For Ge5Sn3Se4S4 (single layer), the aim is a minimum direct gap of 1.72 eV, within 0.02 eV, and the quantity to be varied is the biaxial strain in its plane. The calculations were carried out at the GLLB-SC level in GPAW. The geometries used here are those obtained from an earlier relaxation with PBEsol. Calculations are, however, available only at 0, +1, +2 and +3 %, so the answer must be drawn from these settings alone.

We begin at +1 %, which gives 1.58 eV. This is too low, and a single run does not show in which direction to proceed, so a second run is made at 0 %. It gives 1.45 eV. A straight line through the last two runs reaches the target at about +2.1 %. The nearest available setting is +2 %, which gives 1.71 eV. The target of 1.72 eV is thereby met to within the tolerance, and the search stops here.